## Finding the pressure at which AlCdS2Cl (P2/m) reaches a target volume per atom

Target: a volume per atom of 21.002 Å³ for AlCdS2Cl (P2/m), within 0.090 Å³. Setting to vary: pressure. Each value is calculated with r2SCAN in GPAW. The setting is limited to a fixed set. It can take 0, 1.5, 3 and 4.5 GPa, and nothing in between.

The first run is at 0 GPa. It gives 22.847 Å³. The current result is too high. We know that pressure lowers the volume per atom. So we move to 3 GPa. The result there is 21.532 Å³.

From the last two runs, a linear estimate gives about 4.2 GPa. The closest setting we can use is 4.5 GPa. This gives 21.018 Å³. The result lies within the tolerance, so the search is over.